Using r2SCAN as run in the unnamed plane-wave code, calculations are performed for AlRu (CsCl type) at several values of the uniaxial strain along z until its energy above the undeformed crystal lies within 0.6 meV/atom of 2.9 meV/atom. Runs can be carried out only at +0.5, +1, +1.5, +2, +2.5 and +3 %, so the answer has to be found among these settings.

The search begins at +0.5 %, where the result is 0.4 meV/atom. So far the value is too low. Since the energy rises as the crystal is deformed further, the next setting should lie on the side that corrects this, and +1 % was chosen. It gave 1.4 meV/atom. The direction of the last step was right, but its size was not sufficient. At +1.5 %, further along, the calculation gives 3.1 meV/atom. This result lies close enough to the target, so no further runs are needed.

The runs discussed so far are summarised in the table below, which keeps the order in which they were performed.

```
strain (%)  energy above the undeformed crystal (meV/atom)
0.5                                                    0.4
1                                                      1.4
1.5                                                    3.1
```